We sought which of 12 crystals that contain tin has a minimum direct gap of 2.773 eV, within 0.090 eV, calculating the minimum direct gap one candidate at a time with PBEsol+D3(BJ) in GPAW. The geometries were taken from earlier relaxations performed with r2SCAN. The previously known mean atomic masses of the candidates are collected in the following table.

| candidate | structure | mean atomic mass (u) |
|---|---|---|
| K2GeSnCl6 | Pm | 48 |
| K2SnAs2 | Ibam | 69 |
| SnBiPS6 | R3 | 61 |
| GeSnO4 | C2 | 43 |
| SnSe2 | C222_1 | 92 |
| Cs2SnAs2 | Ibam | 107 |
| Si3SnO8 | P-4m2 | 28 |
| SnSiO4 | P-6m2 | 35 |
| ZnIn2SnO6 | R3 | 51 |
| SnSiO4 | P-42_1m | 35 |
| SrSnO3 | P6_3mc | 51 |
| Si2GeSnO8 | P3 | 31 |

Among crystals that contain tin, a higher mean atomic mass has mostly gone with a smaller minimum direct gap in earlier results, and the choice of candidates is guided by this.

1. For the first candidate, GeSnO4, the calculation gives 2.615 eV.
2. The value lies below the target, and the next candidate, SnSiO4 (P-6m2), has a lower mean atomic mass of 35 u. It yields 2.816 eV.

This matches the target of 2.773 eV within the tolerance, so this crystal is the one in question.